**Which of the crystals that contain magnesium meets a target band gap?**

This study searches 11 crystals that contain magnesium for a band gap of 1.16 eV within 0.08 eV. Each candidate is evaluated in turn with PW91 as implemented in GPAW 26.7.0. The geometries used here were obtained from earlier relaxations with PBE. The table below lists the previously known mean atomic mass of each candidate.

| candidate | structure | mean atomic mass (u) |
|---|---|---|
| Mg2Zn2AgAu | P-6m2 | 81 |
| MgZn2Hg3S6 | P3m1 | 79 |
| BaMg2Bi2 | P-3m1 | 121 |
| Mg3Cd5O8 | Pm | 48 |
| YMgInAu | F-43m | 106 |
| MgCdS2 | P3m1 | 50 |
| MgZnGeSnN4 | P1 | 42 |
| Mg3ZnGe2Sn2N8 | P1 | 40 |
| MgRuSb2 | R3m | 92 |
| Mg2Ni3P | R-3m | 43 |
| MgCO3 | R-3c | 17 |

The choice of candidates is guided by the observation, from earlier results for crystals that contain magnesium, that a higher mean atomic mass tends to coincide with a smaller band gap.

For the first candidate, Mg3ZnGe2Sn2N8, the calculated band gap is 1.37 eV. Since the result lies above the target, the next candidate should have a higher mean atomic mass. The choice is Mg2Ni3P (43 u), giving 0.00 eV. The result is below the target, so MgZnGeSnN4, with a lower mean atomic mass of 42 u, is calculated next and gives 1.21 eV. The result agrees with 1.16 eV within the tolerance, so this crystal is the one sought.